**Biaxial strain in the (001) plane as a control on the mean nearest-neighbour distance of NbWSe2S2 (Pm)**

To determine the biaxial strain in the (001) plane that gives NbWSe2S2 (Pm) a mean nearest-neighbour distance of 2.4800 Å (within 0.0010 Å), I performed calculations with r2SCAN+D3(BJ) in VASP. The available data are limited to the settings -0.8, 0, +0.8 and +1.6 %.

The first run, at 0 %, gives 2.4722 Å.
It is known that stretching a crystal usually moves its atoms apart. With the current value too low, this points me towards +1.6 %, where the result is 2.4836 Å.
On a linear estimate from the last two runs, the target lies at about +1.09 %. The next run was therefore at +0.8 %, which is as close as the settings allow, and it gives 2.4777 Å.
I have to conclude that none of the available settings is within the tolerance. The results for the neighbours +0.8 % and +1.6 % bracket the target of 2.4800 Å. Of these, +0.8 % comes closest, giving 2.4777 Å. A straight line through the two results would meet the target at roughly +1.11 %.